The biaxial strain in the (001) plane at which BaSn2PbO6 (Amm2) reaches a target band gap

At which biaxial strain in the (001) plane does the band gap of BaSn2PbO6 (Amm2) come to 1.124 eV, within 0.010 eV? I answered this with calculations using PBE in CP2K. The crystal structures had been relaxed with PBEsol before these calculations. Only -1, -0.5, 0, +0.5 and +1 % can be used as settings.

A first run at 0 % results in 1.057 eV. The result falls short of the target, but from one run I cannot tell whether to increase or decrease the setting. A second run at -0.5 % gives 1.130 eV. This run, at -0.5 % with 1.130 eV, satisfies the target, and I stopped the search after two runs. An interpolation between the runs places exactly 1.124 eV at about -0.459 %.